Which strain along [010] under uniaxial stress gives TiO2 (C2/m) the wanted volume per atom

The question is at which strain along [010] under uniaxial stress the volume per atom of TiO2 (C2/m) reaches 11.913 Å³, within 0.009 Å³. I answered it with Buckingham calculations in LAMMPS. Runs are possible only at -1.5, -0.75, 0, +0.75 and +1.5 %.

I started at +1.5 %, which gives 12.029 Å³. The value so far is too high. Since stretching a crystal usually gives it more volume, the next run was 0 %, which gave 11.936 Å³.

Since the last step helped but not enough, the next setting is -0.75 %, which gives 11.893 Å³. There is no setting that meets 11.913 Å³ within the tolerance. The results for the neighbouring settings -0.75 % and 0 % lie on either side of it, and neither is close enough. -0.75 % is the closer one, at 11.893 Å³. Joining the two results with a straight line gives about -0.40 % for the target.

For reference, the full list of runs, oldest first:

\begin{tabular}{lr}
\hline
strain (\%) & volume per atom (Å³) \\
\hline
1.5 & 12.029 \\
0 & 11.936 \\
-0.75 & 11.893 \\
\hline
\end{tabular}